**ZrHfGe2O8 (I-4): finding the biaxial strain in the (001) plane that gives the wanted band gap**

I want to know at which biaxial strain in the (001) plane the band gap of ZrHfGe2O8 (I-4) reaches 3.939 eV, within 0.020 eV. I answer this with PBE calculations in CP2K 2026.2. The available runs cover 0, +1, +2 and +3 % and nothing in between.

At +2 % the result is 3.674 eV.

That is too low, and one run does not tell me which way to go, so I try +3 % next. It gives 3.490 eV.

By a linear estimate from the last two runs, the target lies near +0.6 %. I run the closest available setting, +1 %, and get 3.828 eV.

A linear estimate gives about +0.3 %. The nearest available setting is 0 %, and there the value is 3.939 eV.

That is within the tolerance, so I ended the search here after four runs.